I looked for a crystal among 12 crystals of three elements whose band gap is 1.3 eV, allowing 0.1 eV either way, using PBE in GPAW on one candidate at a time. The geometries come from an earlier relaxation with r2SCAN. The candidates and their mean atomic masses, which are already known:

```
candidate         structure  mean atomic mass (u)
NaBrO3                  R3m                  30.2
Ti4AlSi3                 Pm                  37.8
Zn3HgTe4               P3m1                 113.4
LaCuO2                 R-3m                  58.6
CdPbS2                 P3m1                  95.9
GaIn4Sb5               Imm2                 113.8
ZrGeO4               I4_1/a                  38.0
MgZnTe2                P3m1                  86.2
TlCuSe2               I-42d                 106.5
In3Sb2As              I-4m2                 110.5
CsHgBr3    cubic perovskite                 114.6
Zn6SeS5                P3m1                  52.6
```

The choice is guided by earlier results for crystals of three elements, where a higher mean atomic mass has mostly come with a smaller band gap. The first run, on In3Sb2As, gives 0.0 eV. The value falls short, so the next candidate is MgZnTe2, with the lower mean atomic mass of 86.2 u. I get 1.3 eV. The result is close enough to 1.3 eV, which makes this the crystal I was after.